Which pressure gives GaInN2 (P6_3mc) a lattice parameter c of 10.5262 Å, within 0.0080 Å? This is found by calculation, with PBEsol in Quantum ESPRESSO 7.5. No setting other than 0, 2, 4, 6 and 8 GPa can be run.

A first run is made at 0 GPa. It gives 10.6918 Å. 2 GPa is tried next because the value so far is too high and pressure usually shortens the lattice parameters. The result is 10.6474 Å. A straight line through the two latest points meets the target at roughly 7.5 GPa. Next is 8 GPa, the nearest available, giving 10.5294 Å. That is within the tolerance, so the search ends here.